# Looking for the right density among crystals of three elements

We're looking among 15 crystals of three elements for one with a density of 6.934 g/cm³, to within 0.200 g/cm³. We work through them one by one, using WC in SIESTA 5.4.2. We already have the mean atomic mass for every candidate, listed below.

```
candidate	mean atomic mass (u)
ZnIn2O4 (spinel)	51
Mn3Cd2O8 (C2/m)	40
TaNbAl6 (Cmmm)	54
Al2GaAs3 (P3m1)	58
HfTiC2 (C2/m)	63
Rb4Au7Sn2 (R-3m)	151
TaNbP4 (Cm)	66
WMoS6 (P4mm)	59
GaAl3N4 (Pmm2)	26
VPO5 (C2/c)	23
LuAlO3 (C2/m)	50
Pb5Se2S3 (R-3m)	129
Zr5Hf3Si8 (Pm)	76
SrAs2S6 (P-31m)	48
InSb2P3 (P-6m2)	75
```

So to pick the next candidate, we lean on what earlier results show for crystals of three elements: those with a higher mean atomic mass mostly have a higher density. We start with WMoS6, and its density comes out at 3.407 g/cm³. Since the result is below the target, we pick Rb4Au7Sn2 with its higher mean atomic mass of 151 u. That gives 8.301 g/cm³. From a straight line through the last two results, the target sits at about 125 u in mean atomic mass. Nearest of the remaining candidates is Pb5Se2S3 (129 u), which gives 7.857 g/cm³. A straight line through the last two results puts the target at a mean atomic mass of about 83 u. The closest remaining candidate is Zr5Hf3Si8, at 76 u, and it gives 7.341 g/cm³. The value being too high, the search turns to TaNbP4, which has a lower mean atomic mass (66 u). Its calculated value is 6.990 g/cm³. So this is the crystal we were looking for.